**Tuning the mean nearest-neighbour distance of Al4Ni5Cu3 (P3m1) by pressure**

For Al4Ni5Cu3 (P3m1) I looked for the pressure that gives a mean nearest-neighbour distance of 2.4173 Å, accepting a deviation of up to 0.0040 Å. The calculations were done with PBEsol in GPAW. I can run the calculation at 0, 5, 10, 15 and 20 GPa and at no other setting.

My first setting was 20 GPa, which gives 2.3641 Å. The value so far is too low. Since pressure usually brings the atoms closer together, I moved to 15 GPa, which gave 2.3795 Å. The straight line through the last two results meets the target at about 2.7 GPa. At 5 GPa, the closest setting, the result is 2.4150 Å. That meets the target within tolerance. I ended the search after three runs.